**The surface energy of films that contain indium and the search for a target value**

Which of 10 films that contain indium has a surface energy of 0.31 J/m², within 0.03 J/m²? To answer this, we run SevenNet-0 calculations in SevenNet, one candidate at a time. The table below lists the mean nearest-neighbour distance for each candidate, taken from earlier calculations.

```
candidate           crystal structure   film  mean nearest-neighbour distance (Å)
AlGaInAs3(11-20)                 P3m1  4.2 Å                                 2.48
LaInO(100)                     P4/nmm  8.1 Å                                 2.52
Al2GaInN4(010)                     Cm  6.4 Å                                 1.89
GaInSbAs(11-20)                   R3m  4.4 Å                                 2.55
InAgSe2(110)                    I-42d  8.6 Å                                 2.59
Al2Ga2InAs2P3(010)                 Cm  4.0 Å                                 2.37
Al2GaIn2P5(11-20)                 R3m  8.0 Å                                 2.39
Ga3In2Sb5(11-20)                  R3m  4.4 Å                                 2.69
In2O3(010)                       Pbcn  8.3 Å                                 2.13
AlIn2As2N(100)                   Imm2  5.8 Å                                 2.29
```

Earlier results show a trend for films that contain indium. When their mean nearest-neighbour distance is larger, their surface energy is mostly lower, so I let this guide the choice. We start with AlGaInAs3(11-20), whose surface energy comes out at 0.38 J/m². Because the result is too high, we move to a larger mean nearest-neighbour distance and choose LaInO(100) (2.52 Å). Its result is 0.55 J/m². Instead of approaching the target, the result for LaInO(100) moves away from it. So the mean nearest-neighbour distance is only part of the picture, and we carry on. Since the last value is too high, the next candidate is Ga3In2Sb5(11-20), with a larger mean nearest-neighbour distance of 2.69 Å. We obtain 0.27 J/m². A straight line through the last two results places the target at a mean nearest-neighbour distance of about 2.67 Å. Of the remaining candidates, InAgSe2(110) comes closest (2.59 Å), and it gives 0.24 J/m². The result for InAgSe2(110) moves away from the target, against the rule of thumb, so the mean nearest-neighbour distance is not all that counts. We continue the search. Since the last value is too low, the next candidate is GaInSbAs(11-20), with a smaller mean nearest-neighbour distance of 2.55 Å. We obtain 0.32 J/m². The search stops here, after five runs, because this crystal meets the target closely enough.